The target is a volume per atom of 28.8 Å³ ± 0.2 Å³ for Tm (hcp). The biaxial strain in the (0001) plane is varied and each setting is evaluated with LDA in VASP. Calculations are available only at the following settings: -3, -1.5, 0, +1.5 and +3 %.

The search starts at 0 %, giving 28.2 Å³. The current value is too low. Since stretching a crystal usually gives it more volume, the next run uses +3 % and gives 29.7 Å³.

Taking the last two results as linear gives about +1.2 % for the target. The nearest available setting is +1.5 %, with 28.9 Å³. This lies within the tolerance, and the search ends.